**Si3N4 (P6_3/m): mean nearest-neighbour distance against strain along [0001] under uniaxial stress**

For Si3N4 (P6_3/m), the mean nearest-neighbour distance depends on the strain along [0001] under uniaxial stress. This search finds the strain along [0001] under uniaxial stress that gives a mean nearest-neighbour distance of 1.7247 Å, within 0.0006 Å. The calculations are done with PBEsol in VASP. Runs are possible only at the following settings: -2.4, -1.6, -0.8 and 0 %.

A first calculation is made at 0 %. It returns 1.7366 Å. The value so far is too high. Since stretching a crystal usually moves its atoms apart, the next setting is taken from the side this points to. That setting is -1.6 %. It gives 1.7297 Å. The linear estimate through the two latest points is -2.76 %. Rounded to an available setting, this is -2.4 %. The calculation there gives 1.7251 Å. The target of 1.7247 Å is reached within the tolerance. The search stops after three runs.